The target is a density of states near the Fermi level of 0.84 states/eV per atom, within 0.03 states/eV per atom. The candidates are 15 crystals that contain cobalt. Each run uses PBE in SIESTA 5.4.2 on one candidate. The structures used here come from an earlier relaxation with PBEsol.

For every candidate, the mean atomic mass is already known. It is given in the table below.

```json
[
  {"candidate": "CoNiCu2 (I-4m2)", "mean atomic mass (u)": 61.18},
  {"candidate": "Al2CoRh (P4/mmm)", "mean atomic mass (u)": 53.95},
  {"candidate": "Mn3Al2Co3N2 (Pmmm)", "mean atomic mass (u)": 42.36},
  {"candidate": "Fe3CoAu2 (P3m1)", "mean atomic mass (u)": 103.40},
  {"candidate": "Co3NiCu (R3m)", "mean atomic mass (u)": 59.81},
  {"candidate": "FeCoNi6 (Fm-3m)", "mean atomic mass (u)": 58.37},
  {"candidate": "Fe3CoPt2 (P3m1)", "mean atomic mass (u)": 102.77},
  {"candidate": "CoNiSiGe (P2_1/m)", "mean atomic mass (u)": 54.59},
  {"candidate": "TaCo2Ir (P4/mmm)", "mean atomic mass (u)": 122.76},
  {"candidate": "Co5CuPt2 (P3m1)", "mean atomic mass (u)": 93.55},
  {"candidate": "TiCo (P4/nmm)", "mean atomic mass (u)": 53.40},
  {"candidate": "Sr2CoMoO6 (Fm-3m)", "mean atomic mass (u)": 42.61},
  {"candidate": "Co3PtSi4 (Amm2)", "mean atomic mass (u)": 60.53},
  {"candidate": "MnFeCoNi5 (Pmmm)", "mean atomic mass (u)": 57.90},
  {"candidate": "Co4Rh (I4/mmm)", "mean atomic mass (u)": 67.73}
]
```

Among crystals that contain cobalt, a higher mean atomic mass mostly goes with a higher density of states near the Fermi level. The search uses this to pick candidates. FeCoNi6 is calculated first. It gives 1.15 states/eV per atom. The value is above the target. The next candidate should have a lower mean atomic mass. Mn3Al2Co3N2 has 42.36 u, and it gives 0.82 states/eV per atom. This is within the tolerance. This crystal is the one sought.